Goal: find the biaxial strain in the (111) plane that brings the density of HgSe (zinc blende) to 7.35 g/cm³ within 0.02 g/cm³, using MACE-MPA-0 calculations in MACE 0.3.16. The settings open to me are -2.4, -1.2, 0, +1.2 and +2.4 %. Nothing in between can be run.

Starting point: +2.4 %, with a result of 7.25 g/cm³. The value so far is too low. Since stretching a crystal usually lowers its density, I moved to 0 %, which gave 7.46 g/cm³. A linear estimate from the last two points puts the target near +1.3 %. I ran the closest setting, +1.2 %, and got 7.35 g/cm³. That is within tolerance, so I stopped there.